There are 13 crystals that contain indium to choose from. We look for one with an effective electron mass of 0.197 mₑ, within 0.020 mₑ, calculating one candidate at a time with r2SCAN+rVV10 in VASP. The crystal structures had been relaxed beforehand with a different method, r2SCAN.

The following table gives the minimum direct gap of the candidates. The values come from earlier calculations.

| candidate | minimum direct gap (eV) |
|---|---|
| Sc3AlInN5 (Cm) | 1.8 |
| YAl2In2N5 (I-4m2) | 1.4 |
| ScAl2In2N5 (I-4m2) | 1.5 |
| InAgS2 (I-42d) | 0.8 |
| Al2GaIn2N5 (I-4m2) | 1.3 |
| Sc2GaInO6 (R3) | 3.9 |
| Al3In5N8 (P3m1) | 0.9 |
| Al2In6AsP7 (P3m1) | 1.4 |
| CaInBr3 (Pnma) | 3.2 |
| InPO4 (P3_121) | 3.8 |
| NaInS2 (I-42d) | 2.5 |
| YSc6InN8 (C2/m) | 0.8 |
| InCdBr3 (Pnma) | 2.6 |

For crystals that contain indium, previous results link the two properties. A larger minimum direct gap usually comes with a larger effective electron mass. This guides the choice. For CaInBr3, the first candidate, the calculation yields 0.642 mₑ. The value lies above the target. A smaller minimum direct gap is called for, and InAgS2, at 0.8 eV, gives 0.125 mₑ. By a linear estimate from the last two results, the target corresponds to a minimum direct gap near 1.1 eV. The closest remaining candidate is Al2GaIn2N5 (1.3 eV), which yields 0.183 mₑ. This meets the target of 0.197 mₑ within the tolerance. The crystal sought has been found after three runs.